### Search among crystals of space group P31m for a target shear modulus

Among 8 crystals of space group P31m, a crystal with a shear modulus of 22.06 GPa (tolerance 0.80 GPa) is sought. Each candidate is calculated separately with Stillinger-Weber in LAMMPS. For each candidate, the volume per atom from earlier calculations is as follows.

```
candidate       volume per atom (Å³)
CdHg5Te6                       33.75
Cd5HgTe6                       33.93
CdHg5S6                        25.08
Zn3Cd2HgTe3Se3                 27.79
Zn3Hg3Te5Se                    29.76
CdHg5Se6                       28.07
Cd5HgSeS5                      25.34
Cd6TeS5                        26.19
```

Selection rule, valid for crystals of space group P31m: a larger volume per atom mostly indicates a lower shear modulus, according to earlier results.

1. Run 1, Cd6TeS5: 36.52 GPa.
2. Since the value exceeds the target, the search moves to a larger volume per atom. CdHg5Te6, at 33.75 Å³, gives 15.28 GPa.
3. Since the value falls short of the target, the search moves to a smaller volume per atom. Zn3Hg3Te5Se, at 29.76 Å³, gives 17.35 GPa.
4. Below target. Selecting a smaller volume per atom: Zn3Cd2HgTe3Se3, volume per atom 27.79 Å³, result 22.61 GPa.

This crystal meets the criterion, which concludes the search.